The task is to find the biaxial strain in the (100) plane at which W2MoSi6 (C222) has a volume per atom of 13.38 Å³, within 0.02 Å³. I use PET-OMAD-S calculations in UPET for it. I can run the calculations at 0, +0.5, +1 and +1.5 % and at no other settings.

At 0 %, the first run comes out at 13.28 Å³. At this point the result is too low, and stretching a crystal usually gives it more volume. That points to +0.5 %, and the run there gives 13.38 Å³. This lies within the tolerance, so I stop the search.